Which of 12 crystals of three elements has a volume per atom of 11.13 Å³, within 0.60 Å³? We calculate the volume per atom one candidate at a time with PBEsol in VASP. The following table collects the mean atomic mass, which is known in advance for all candidates.

| candidate | structure | mean atomic mass (u) |
|---|---|---|
| Ti2SO | Imm2 | 35.95 |
| MnInCl3 | R3m | 55.22 |
| CoCu2Pt | R3m | 95.28 |
| KIn9Ni2 | P6/mmm | 99.16 |
| VOF | P2_1/c | 28.65 |
| ZrTi7N4 | Cm | 40.19 |
| Al6WMo | P4/mmm | 55.21 |
| Ba2SrSi6 | P-3m1 | 58.98 |
| Si2GeN4 | Pm | 26.40 |
| Pb5Te3Se2 | C2/m | 157.67 |
| InCuAg2 | P4/mmm | 98.53 |
| VCr2O6 | P-42_1m | 27.88 |

Earlier results for crystals of three elements show that those with a higher mean atomic mass mostly have a larger volume per atom, and this guided the choice of candidates. Starting with InCuAg2, the calculated volume per atom is 16.44 Å³. The result is above the target, so Ba2SrSi6, with a lower mean atomic mass of 58.98 u, is calculated next and gives 24.00 Å³. The result for Ba2SrSi6 runs against the rule of thumb and away from the target, indicating that the mean atomic mass does not fully determine it. The search proceeds. With the result too high, the search moves to Si2GeN4, whose mean atomic mass of 26.40 u is lower, and obtains 11.07 Å³. This is the crystal that was sought, and the search ends here.